### Searching crystals that contain phosphorus for a given shear modulus

Among 15 crystals that contain phosphorus, which one has a shear modulus of 68.08 GPa to within 2.00 GPa? I find out by calculating candidates one by one with SevenNet-0, in SevenNet.

From earlier calculations, the candidates have the mean nearest-neighbour distances shown here.

```json
[
  {"candidate": "TaPO4", "structure": "Cmmm", "mean nearest-neighbour distance (Å)": 1.79},
  {"candidate": "Ga5As4P", "structure": "Imm2", "mean nearest-neighbour distance (Å)": 2.45},
  {"candidate": "Al5As4P", "structure": "I-4", "mean nearest-neighbour distance (Å)": 2.43},
  {"candidate": "Ta2AsP", "structure": "Imm2", "mean nearest-neighbour distance (Å)": 2.56},
  {"candidate": "Al3Ga2As2P3", "structure": "Cm", "mean nearest-neighbour distance (Å)": 2.40},
  {"candidate": "Al12SbAs2P9", "structure": "Cm", "mean nearest-neighbour distance (Å)": 2.39},
  {"candidate": "Ga2In4As5P", "structure": "C2", "mean nearest-neighbour distance (Å)": 2.56},
  {"candidate": "Ga2AsP", "structure": "R3m", "mean nearest-neighbour distance (Å)": 2.40},
  {"candidate": "Al3BAs2P2", "structure": "Pmm2", "mean nearest-neighbour distance (Å)": 2.28},
  {"candidate": "CaIn2AsP", "structure": "P6_3mc", "mean nearest-neighbour distance (Å)": 2.75},
  {"candidate": "Ga5AsP4", "structure": "I-4m2", "mean nearest-neighbour distance (Å)": 2.39},
  {"candidate": "AlGaInP3", "structure": "Imm2", "mean nearest-neighbour distance (Å)": 2.42},
  {"candidate": "LaYP2O8", "structure": "I-4m2", "mean nearest-neighbour distance (Å)": 1.70},
  {"candidate": "In6AsP5", "structure": "C222", "mean nearest-neighbour distance (Å)": 2.58},
  {"candidate": "GaIn4AsP4", "structure": "R3m", "mean nearest-neighbour distance (Å)": 2.53}
]
```

Among crystals that contain phosphorus, a larger mean nearest-neighbour distance has mostly gone with a lower shear modulus in earlier results. I let this guide which candidate to try.

1. The first candidate is Ga5AsP4, and its shear modulus comes out as 28.66 GPa.
2. To bring the value up I take TaPO4, whose mean nearest-neighbour distance of 1.79 Å is smaller. It yields 79.74 GPa.
3. That is too high, so I turn to a crystal with a larger mean nearest-neighbour distance: Al3BAs2P2, whose mean nearest-neighbour distance is 2.28 Å. It gives 35.52 GPa.

After three runs, I have not found a suitable crystal. The results and the search rule place the mean nearest-neighbour distance of the wanted crystal between 1.79 Å and 2.28 Å, and no candidate left untried lies in that interval. The nearest value I obtained was 79.74 GPa, for TaPO4.